Matching a required mean nearest-neighbour distance among crystals that contain carbon

Goal: a mean nearest-neighbour distance of 2.4288 Å, within 0.0200 Å, among 13 crystals that contain carbon. Candidates are run singly with PET-MAD-S 1.6 in UPET 0.3.1. The table gives the known mean atomic mass of every candidate.

<table>
<tr><th>candidate</th><th>structure</th><th>mean atomic mass (u)</th></tr>
<tr><td>NbVSiC</td><td>R3m</td><td>45.99</td></tr>
<tr><td>ZrTa2Mo3C6</td><td>P2/m</td><td>67.75</td></tr>
<tr><td>Ti2VCN2</td><td>P3m1</td><td>31.12</td></tr>
<tr><td>Ge2Pb3C</td><td>Cm</td><td>129.81</td></tr>
<tr><td>Zr3HfC2N2</td><td>Cm</td><td>63.02</td></tr>
<tr><td>Ta2MoC3</td><td>C2/m</td><td>82.31</td></tr>
<tr><td>Hf2Mo3C5</td><td>R-3m</td><td>70.49</td></tr>
<tr><td>TaMo2CN2</td><td>P3m1</td><td>68.81</td></tr>
<tr><td>VC</td><td>NiAs type</td><td>31.48</td></tr>
<tr><td>Ta2NbC3</td><td>C2/m</td><td>81.81</td></tr>
<tr><td>Al3B5C</td><td>Amm2</td><td>16.33</td></tr>
<tr><td>Si3SnC4</td><td>R3m</td><td>31.38</td></tr>
<tr><td>GeSn5C2</td><td>R3m</td><td>86.28</td></tr>
</table>

Among crystals that contain carbon, a higher mean atomic mass has mostly gone with a larger mean nearest-neighbour distance in earlier results. The search uses this to choose candidates. Starting with Ta2MoC3, the calculated mean nearest-neighbour distance is 2.1843 Å. The result is below target. Next is Ge2Pb3C, with a higher mean atomic mass of 129.81 u, giving 2.4896 Å. GeSn5C2 follows, chosen for its lower mean atomic mass of 86.28 u. Result: 2.4166 Å. Search complete: GeSn5C2, with 2.4166 Å, after three runs.